Selecting from point defects in crystals that contain copper by defect formation energy

Calculations with MACE-MPA-0 in MACE are run on 15 point defects in crystals that contain copper in turn. The aim is a defect formation energy of 1.4 eV. The tolerance is 0.2 eV. Earlier calculations give the maximum shift of a host atom for every candidate. They are listed below.

| candidate | crystal structure | defect | max. shift of a host atom (Å) |
|---|---|---|---|
| TaCu3Se4 | P-43m | Cu vacancy, cell of 31 atoms | 0.06 |
| Al3Cu3Ir2 | P3m1 | Ir vacancy (next to 6 Al and 5 Cu), cell of 31 atoms | 0.32 |
| Cu3Se2 | P-42_1m | O interstitial, cell of 31 atoms | 0.59 |
| TiVIn3Cu3 | P4mm | Ti vacancy, cell of 31 atoms | 0.43 |
| Al2CuAg | P2/m | Cu vacancy, cell of 31 atoms | 0.11 |
| TiAlCu6 | Pmm2 | Cu vacancy (site 1 of 4), cell of 31 atoms | 0.13 |
| Ba2CuHgO4 | P4/mmm | Hg vacancy, cell of 31 atoms | 0.68 |
| MgCuP | Pnma | Mg vacancy, cell of 23 atoms | 0.11 |
| GaCuSeS | I2_12_12_1 | Ga-on-S antisite, cell of 32 atoms | 0.33 |
| MgAl4CuO8 | F-43m | O vacancy (next to 3 Al and 1 Mg), cell of 27 atoms | 0.31 |
| GaInCu2O4 | P-3m1 | O vacancy (next to 1 Cu), cell of 31 atoms | 0.49 |
| Cu | hcp | Cu interstitial, cell of 37 atoms | 1.24 |
| Zn8Cu5 | I-43m | Cu-on-Zn antisite (11-fold site), cell of 26 atoms | 0.07 |
| AlCuO2 | P6_3/mmc | Al-on-Cu antisite, cell of 32 atoms | 0.04 |
| CoCu2SnS4 | I-42m | Sn interstitial, cell of 33 atoms | 1.43 |

The choice of candidates is guided by earlier results for point defects in crystals that contain copper. In these, the defect formation energy is mostly higher when the maximum shift of a host atom is larger.

The search begins with the O interstitial in Cu3Se2, which gives a defect formation energy of −0.2 eV. The value falls short of the target. A crystal with a larger maximum shift of a host atom is chosen next: the Cu interstitial in Cu, at 1.24 Å. It gives 3.4 eV. This result is too high. The next candidate therefore has a smaller maximum shift of a host atom. It is the Hg vacancy in Ba2CuHgO4, with a maximum shift of a host atom of 0.68 Å. Its result is 1.3 eV. Its result matches the target of 1.4 eV within the tolerance. This crystal is the one sought.